The question addressed here is the biaxial strain in the (100) plane needed for the in-plane stress of ZrSiO4 (I4_1/a) to reach -8.14 GPa within 1.00 GPa. It is answered by rigid-ion Morse calculations run in LAMMPS 22 Jul 2025. Calculations are available only at -2, -1, +1 and +2 %.

At -1 %, the starting point, the value is -5.16 GPa. It is known that more stretching needs more tensile stress. Given a result that is too high, the search continued with -2 %, which gave -10.91 GPa. The neighbouring settings -2 % and -1 % give results on either side of -8.14 GPa, both outside the tolerance. No setting in the search satisfies it. The best available is -2 %, with -10.91 GPa, while a linear estimate puts the target at about -1.5 %.